### A target minimum direct gap among crystals of space group P3m1

Among 10 crystals of space group P3m1 I want to find one with a minimum direct gap of 3.639 eV, within 0.200 eV. The minimum direct gap is computed with HSE06 in VASP 6.6.1 for one candidate after another. For the structures I relied on a prior relaxation with r2SCAN, a separate method from the one behind these numbers.

The following table gives the mean atomic mass of the candidates, which is known beforehand.

```
candidate    mean atomic mass (u)
Mg3SeS2                     36.00
Al5BN6                      19.15
Zn3Hg3Te5Se                126.24
Zn3HgTe2Se2                101.23
GaSb3N4                     61.38
Al2GaInSb4                  90.69
Al2GaAsP2                   43.43
AlGa5Sb6                    92.18
Lu2YSc3O9                   47.85
Al5GaAs3P3                  43.53
```

Among crystals of space group P3m1, a higher mean atomic mass has mostly gone with a smaller minimum direct gap in earlier results, so I let that steer the search.

My first choice is Zn3Hg3Te5Se, with a result of 0.524 eV. The value falls short, so I look for a lower mean atomic mass and pick Al2GaInSb4, at 90.69 u. Its result is 0.593 eV. The result is too low. The next candidate should have a lower mean atomic mass, so I take Mg3SeS2, with 36.00 u, and obtain 3.761 eV. The result lies within the tolerance of the target, which makes this the crystal I wanted.